For ZrCu (Cm), the question is which biaxial strain in the (001) plane brings the density to 7.677 g/cm³, within 0.006 g/cm³. This is answered by calculations with PET-OMAD-S in UPET. Runs are limited to -1, -0.5, 0, +0.5 and +1 %, and no intermediate settings are available.

The first run, at 0 %, gives 7.618 g/cm³. So far the value is too low. It is known that stretching a crystal usually lowers its density. The search therefore moves to −0.5 %, which gives 7.650 g/cm³. A straight line through the last two runs reaches the target at about −0.92 %. The nearest available setting is −1 %, which gives 7.675 g/cm³. The deviation from the target is now within the tolerance. In all, three runs were made.